## Finding the biaxial strain in the (0001) plane that gives CaMg2N2 (P-3m1) a chosen Young's modulus

The aim was to find the biaxial strain in the (0001) plane that brings the Young's modulus of CaMg2N2 (P-3m1) to 200.4 GPa, within 0.7 GPa. I calculated it with PBEsol in Quantum ESPRESSO 7.5. My runs can be set up at -2.4, -1.6, -0.8 and 0 % and nowhere else.

The first run, at 0 %, gives 186.7 GPa. At the extreme setting used first, the result was too low. I therefore turned to the remaining side and ran -1.6 %, which gives 196.1 GPa. The linear estimate from the last two runs is about -2.33 %. I used -2.4 %, the nearest setting available, and it gives 199.9 GPa. The result meets the target of 200.4 GPa within the tolerance, so the search ends after three runs.